Candidates for a given density among crystals that contain sulfur

Among 13 crystals that contain sulfur, a crystal with a density of 6.699 g/cm³, within 0.100 g/cm³, is sought. Candidates are calculated one after the other with r2SCAN in VASP.

The table below lists the known mean atomic mass of each candidate.

```
candidate    structure  mean atomic mass (u)
Mg3Pb3Se4S2       P4mm                 89.54
PtSnSeS3          Ima2                 81.49
ZnAu2SnS4          I-4                 88.28
InAgS2          Pmn2_1                 71.70
RbCr5S8           C2/m                 42.99
Cd2TeS           P-4m2                 96.12
Zn3BeS4           P3m1                 41.67
Mg2Cd4Se3S3      P-3m1                 69.28
RbYSO             Pmm2                 55.61
LuAlGa2S6           R3                 53.38
SnPb3S4         P4/mmm                108.57
YScV2Si4S4        I4mm                 39.69
SnPb2S3         I4/mmm                104.88
```

Among crystals that contain sulfur, a higher mean atomic mass has mostly been found together with a higher density in earlier results. The choice of the next candidate is guided by this.

A first calculation was made for PtSnSeS3, giving 5.865 g/cm³. The value is too low. The search moves to a higher mean atomic mass. For SnPb2S3, with 104.88 u, the result is 6.698 g/cm³. A value of 6.698 g/cm³, obtained for SnPb2S3, meets the target of 6.699 g/cm³, so no further candidates were calculated after two runs.